Using VASP 6.6.1 with PBEsol, we calculate the maximum gap near the Fermi level of 10 aluminium-doped crystals one by one until one comes to 4.66 eV, within 0.09 eV. Earlier calculations give the distance to the site's neighbours of each candidate:

```
candidate,crystal structure,defect,mean distance to neighbours (Å)
Zn2Sn3O8,P6_3mc,"Al-doped, cell of 26 atoms",1.86
BaZr2PbO6,Pmm2,"Al-doped, cell of 40 atoms",1.82
Mg2ZnCdO4,Amm2,"Al-doped, cell of 32 atoms",1.82
ZrHfSi2O8,I-4m2,"Al-doped, cell of 36 atoms",1.73
Ga2O3,C2/m,"Al-doped, cell of 30 atoms",1.78
Zn2SeS,R3m,"Al-doped, cell of 28 atoms",2.35
ZnCdSeS,Pmm2,"Al-doped, cell of 32 atoms",2.37
Na2MgZnAs2,P-4m2,"Al-doped, −2% biaxial strain in the (001) plane, cell of 24 atoms",2.77
Mg3ZnSn2O8,R-3m,"Al-doped, cell of 28 atoms",1.83
ZrC,P6_3mc,"Al-doped, cell of 36 atoms",2.09
```

The choice is guided by earlier results for aluminium-doped crystals: where the distance to the site's neighbours is larger, the maximum gap near the Fermi level is mostly smaller. Starting with Al-doped Mg2ZnCdO4, we obtain 1.33 eV. The result falls short of the target. We move to a smaller distance to the site's neighbours and take Al-doped ZrHfSi2O8 (1.73 Å), which yields 4.65 eV. That meets the target of 4.66 eV within the tolerance. The search ends here, after two runs.